Matching a target lattice parameter a within a set of crystals of space group I4/mmm that contain nitrogen

This search asks which of 8 crystals of space group I4/mmm that contain nitrogen reaches a lattice parameter a of 3.888 Å, within 0.040 Å. The lattice parameter a is computed for a single candidate at each step, with TPSS in VASP.

The candidates and their mean atomic mass, which is known in advance, are as follows.

| candidate | mean atomic mass (u) |
|---|---|
| Ca2ZnN2 | 35 |
| Sr2ZnN2 | 54 |
| Ba2CaN2 | 69 |
| GaIn2N3 | 57 |
| Ba2BeN2 | 62 |
| Al2GaN3 | 28 |
| Ba2ZnN2 | 74 |
| Sc2GaN3 | 34 |

Earlier results for crystals of space group I4/mmm that contain nitrogen show that those with a higher mean atomic mass mostly have a larger lattice parameter a. We use this to guide the choice.

We start with Ca2ZnN2, whose lattice parameter a comes out as 3.584 Å.

That is too low, so the next candidate should have a higher mean atomic mass: Sr2ZnN2, with 54 u. It gives 3.864 Å.

That meets the target of 3.888 Å, and this crystal is the one we were after.